We are looking for a volume per atom of 9.87 Å³, within 0.70 Å³, among 14 crystals of space group Pnma. The volume per atom is calculated for one crystal at a time, with PBE in VASP.

We already know the mean atomic mass of every candidate, as listed below.

```
candidate,mean atomic mass (u)
HfFeP,88.4
BaZnFeAs2,81.7
Nd2VB2,72.2
CoGe,65.8
DyMn2Ge,86.3
Dy3NiSi2,100.4
InBiO3,74.4
LaAlNi,74.9
CdCoO3,43.9
SrMnNi2Au2,109.0
Ba2CrSi3,68.5
KVSb4,96.2
Fe3C,44.9
YCoSn,88.8
```

For crystals of space group Pnma, earlier results show the mean atomic mass and the volume per atom mostly rising together, so a higher mean atomic mass suggests a larger volume per atom. That guides our choice.

Our first calculation is for HfFeP, and it gives a volume per atom of 13.62 Å³.

Since the result exceeds the target, the next candidate has a lower mean atomic mass. This is LaAlNi (74.9 u), which gives 20.01 Å³.

Contrary to what we expected, LaAlNi is further from the target. Clearly, more than the mean atomic mass matters. Since the result exceeds the target, the next candidate has a lower mean atomic mass. This is CdCoO3 (43.9 u), which gives 10.36 Å³.

So this crystal is the one we were looking for.